Target for this series: a volume per atom of 21.07 Å³ for In2CuPS2 (I-4m2), within 0.08 Å³, by adjusting the pressure. Calculations are done with PBEsol in GPAW 26.7.0. The accessible settings are limited to 0, 1.5, 3, 4.5 and 6 GPa, and the answer is therefore confined to these values.

The initial run at 0 GPa returned 22.29 Å³. It is known that pressure lowers the volume per atom. As the present value is too high, the search moved to 1.5 GPa, which gave 21.85 Å³. The last two results, joined by a straight line, indicate roughly 4.2 GPa. At 4.5 GPa, the closest setting, the result was 21.10 Å³. This result falls within the accepted tolerance around the target of 21.07 Å³. No further setting was tested.